# Which of the crystals that contain indium has the wanted band gap

One candidate at a time, WC calculations in Quantum ESPRESSO give the band gap of 14 crystals that contain indium, until one reaches 2.101 eV within 0.100 eV. A relaxation with PBEsol preceded these calculations and fixed the structures. Below, the mean atomic mass is listed for each candidate. These values are already known.

| candidate | structure | mean atomic mass (u) |
|---|---|---|
| Li2InBiS4 | C2/m | 58 |
| AlInAs2 | R3m | 73 |
| Al3InO6 | R3 | 29 |
| GaIn3Sb4 | Amm2 | 113 |
| Al2InN3 | Immm | 35 |
| In7As2P3N2 | Cm | 77 |
| InAgAu2 | Pmm2 | 154 |
| In2HgTe4 | I-4 | 134 |
| Ga3InO6 | R3 | 42 |
| Sc2InN3 | Immm | 41 |
| ScGaIn2N4 | P-42m | 50 |
| Sr2InCdHg4 | R-3m | 151 |
| GaIn2 | I4/mmm | 100 |
| GaInN2 | R-3m | 53 |

The choice of candidate follows a pattern seen earlier for crystals that contain indium. Where the mean atomic mass is higher, the band gap is mostly smaller. The first candidate is In7As2P3N2, with a band gap of 0.000 eV. Too low. The next candidate should have a lower mean atomic mass, so we take Al3InO6 (29 u). Its result is 3.640 eV. Based on a straight line through the last two values, the target lies at a mean atomic mass of approximately 49 u. The closest candidate not yet calculated is ScGaIn2N4, at 50 u, and its result is 1.264 eV. A straight line through the last two results puts the target at a mean atomic mass of about 43 u. Of the remaining candidates, Ga3InO6 comes nearest, with 42 u, and it gives 2.076 eV. With a value this close to the target of 2.101 eV, this crystal is the answer, found after four runs.